Target: a minimum direct gap of 0.4 eV, within 0.1 eV. Candidates: 12 crystals that contain arsenic. Method: r2SCAN+D3(BJ) in GPAW, one calculation at a time. The atomic positions and cells were relaxed with PBEsol before this step. For each candidate the mean atomic mass is available in advance:

\begin{tabular}{lrr}
\hline
candidate & structure & mean atomic mass (u) \\
\hline
Al2Ga2AsP3 & Fmm2 & 45.2 \\
Ga2In2AsP3 & Pm & 67.1 \\
Ga3SbAsP & Cm & 72.8 \\
GaInAs2 & R3m & 83.6 \\
AlBAsN & R3m & 31.7 \\
AlGa2SbAs2 & I-4m2 & 73.0 \\
Al3AsP2 & P3m1 & 36.3 \\
Mg2AsI & R3m & 62.6 \\
Ga5Sb4As & I-4 & 91.1 \\
In4SbAsP2 & Pmm2 & 89.7 \\
CaBe2As2 & P-3m1 & 41.6 \\
AlGaIn2As4 & P3m1 & 78.3 \\
\hline
\end{tabular}

Earlier results for crystals that contain arsenic show a trend. Those with a higher mean atomic mass mostly have a smaller minimum direct gap. This guides the choice.

The first candidate is In4SbAsP2. Its minimum direct gap comes out at 0.2 eV. Since the result is too low, the next candidate has a lower mean atomic mass. This is GaInAs2, with 83.6 u. Its result: 0.1 eV. GaInAs2 breaks the rule of thumb. Its result lies further from the target. Other factors besides the mean atomic mass matter. The search continues. Since the result is too low, the next candidate has a lower mean atomic mass. This is AlGaIn2As4, with 78.3 u. Its result: 0.4 eV. This crystal matches the target 0.4 eV. The search stops after three runs.